Among 11 crystals of space group P3m1 that contain carbon, a volume per atom of 22.6 Å³ (tolerance 0.4 Å³) is sought. Each candidate is calculated in turn with rev-vdW-DF2 using CP2K 2026.2. Known values of mean atomic mass for the candidates:

| candidate | mean atomic mass (u) |
|---|---|
| Nb4Ge3Pb4C5 | 92.4 |
| HfPbCO | 103.4 |
| GeSn6C5 | 70.4 |
| Ge3Sn4Pb4C5 | 98.8 |
| Si3Ge2C3 | 33.2 |
| Si2SnTe8C | 100.6 |
| Si4Ge3Pb2C3 | 65.1 |
| Si2C | 22.7 |
| Si3Ge4C | 48.3 |
| GePb5C4 | 115.7 |
| HfVCN | 63.9 |

The choice follows a trend seen in earlier results for crystals of space group P3m1 that contain carbon: where the mean atomic mass is higher, the volume per atom is mostly larger. Run 1 is HfVCN. Its volume per atom is 10.3 Å³. The value is below the target, so Nb4Ge3Pb4C5 comes next. Its mean atomic mass, 92.4 u, is higher, and its result is 20.5 Å³. Linear estimate: mean atomic mass about 98.3 u. Nearest remaining candidate: Ge3Sn4Pb4C5, at 98.8 u. Result: 22.9 Å³. This is the crystal sought, and the search ends.